Mean nearest-neighbour distance across crystals that contain silicon: search for a target value

The task was to identify, among 9 crystals that contain silicon, a crystal with a mean nearest-neighbour distance of 2.39 Å ± 0.03 Å. I calculated candidates one by one using vdW-DF-cx in VASP. The table below lists the mean atomic mass of each candidate, which was already known.

```
candidate  structure  mean atomic mass (u)
CrCo2Si      Heusler                  49.5
Mg6SiGeSn       Imm2                  40.6
SiGe5N8         R-3m                  35.9
VCo2Si       Heusler                  49.2
SiSn       rock salt                  73.4
Si3Ge           Fmm2                  39.2
ZnSiN2         P-6m2                  30.4
HfTiSi2C4       P3m1                  41.3
SiSn        wurtzite                  73.4
```

Among crystals that contain silicon, earlier results indicate that a higher mean atomic mass usually comes with a larger mean nearest-neighbour distance. This tells me which candidate to try. I started with HfTiSi2C4 and obtained 1.95 Å. To bring the value up, I picked CrCo2Si, with a higher mean atomic mass (49.5 u), and got 2.42 Å. This is the crystal the search was meant to find, and no further candidates need checking.